Which of 11 crystals with the zinc-blende structure reaches a lattice thermal conductivity at 300 K of 23.49 W/(m K), within 4.00 W/(m K)? Each candidate is calculated in turn with PET-OMat-S in UPET.

Earlier calculations give the transverse speed of sound of each candidate, as listed in the table below.

| candidate | transverse speed of sound (km/s) |
|---|---|
| CdTe | 1.52 |
| InSb | 1.74 |
| CdS | 2.00 |
| BeSe | 3.56 |
| InAs | 2.22 |
| SiGe | 3.74 |
| ZnSe | 2.34 |
| BP | 7.11 |
| HgTe | 1.55 |
| AlP | 4.54 |
| InBi | 1.19 |

Earlier results for crystals with the zinc-blende structure show that those with a higher transverse speed of sound mostly have a higher lattice thermal conductivity at 300 K. The choice of candidate follows this rule.

1. First, BP is calculated, giving 409.30 W/(m K).
2. Since the result is too high, CdTe is taken next, with its lower transverse speed of sound of 1.52 km/s. It gives 5.85 W/(m K).
3. A straight line through the two latest results suggests a transverse speed of sound near 1.76 km/s. The remaining crystal closest to it is InSb (1.74 km/s), with a result of 10.88 W/(m K).
4. The result is too low, which points to a higher transverse speed of sound. The next candidate is therefore CdS, with a transverse speed of sound of 2.00 km/s, and it gives 17.52 W/(m K).
5. Since the result is too low, InAs is taken next, with its higher transverse speed of sound of 2.22 km/s. It gives 22.41 W/(m K).

At 22.41 W/(m K), InAs meets the target, after five runs in all.